The goal is a formation energy of -2.7021 eV/atom, within 0.1000 eV/atom, among 12 crystals that contain tin. The candidates are calculated one by one with MACE-MPA-0 in MACE.

From previous calculations we already know the volume per atom of each candidate. These values are listed here.

| candidate | volume per atom (Å³) |
|---|---|
| HgSnS2 (R-3m) | 22.99 |
| SrCaTiSnO6 (I-4) | 12.56 |
| BaSrSn2Se6 (Imm2) | 29.74 |
| HfTiSn2O6 (I4mm) | 14.52 |
| ZrSnO4 (Pc) | 12.29 |
| SiSnSe4 (I-4) | 30.34 |
| V4GeSnC4 (P3m1) | 13.39 |
| Li4ZnAg2Sn (R3m) | 16.95 |
| HfGeSn2O8 (Pmmm) | 11.97 |
| Hf3Si2Ge2SnO16 (Pmm2) | 10.67 |
| Si2GeSnSe8 (Pmmm) | 24.19 |
| HfSnPb2O6 (Fm-3m) | 14.16 |

Earlier results for crystals that contain tin show that those with a larger volume per atom mostly have a higher formation energy, and this guides which candidate to try next.

For V4GeSnC4, the first candidate, the calculation yields 0.1424 eV/atom. That is too high, so a crystal with a smaller volume per atom is next: Hf3Si2Ge2SnO16, whose volume per atom is 10.67 Å³. It gives -2.6545 eV/atom. This is the crystal we were looking for, so the search ends here, after two runs.